The goal is a maximum atomic spin moment of 1.61 μB, within 0.10 μB, among 12 crystals of space group I4/mmm. Each candidate is calculated in turn, using LDA in Quantum ESPRESSO. All crystal structures used here come from an earlier relaxation with PBE.

Below, each candidate is listed with its density of states near the Fermi level from earlier calculations.

```
candidate  DOS within 0.2 eV of the Fermi level (states/eV per atom)
Co2Cu                                                            1.0
MnAu2                                                            0.3
Ni2Pt                                                            1.7
Al2Co2Cu                                                         0.8
Co2Ir                                                            1.4
Fe2Ni                                                            0.8
CaMnSb2                                                          0.7
FeCo2                                                            0.8
FeNi2                                                            0.9
BaMnSb2                                                          0.9
Mn2Ni                                                            1.7
MnNi4                                                            1.8
```

Among crystals of space group I4/mmm, a higher density of states near the Fermi level has mostly gone with a smaller maximum atomic spin moment in earlier results, and the search uses this as a guide.

1. A first run on Fe2Ni yields 2.52 μB.
2. Above target, so we choose a higher density of states near the Fermi level. Co2Cu (1.0 states/eV per atom) gives 1.60 μB.

With this result, the crystal that was looked for is found after two runs.